The aim is the thickness of a film with (311) faces at which Au (fcc) has a mean nearest-neighbour distance of 2.808 Å, within 0.002 Å. Runs with PBEsol in VASP are used to find it. Runs are available only at 3.7, 6.2, 8.6 and 11.1 Å.

A first calculation at 8.6 Å yields 2.800 Å. The first value falls short of the target. A run at 3.7 Å is needed to show the direction and yields 2.772 Å. Because the last change moved away from the target, the next run goes to 11.1 Å and yields 2.808 Å. The value is close enough to the target, so no further run is needed. The search took three runs.

The following table gives every run described above, in order of execution.

| thickness (Å) | mean nearest-neighbour distance (Å) |
|---|---|
| 8.6 | 2.800 |
| 3.7 | 2.772 |
| 11.1 | 2.808 |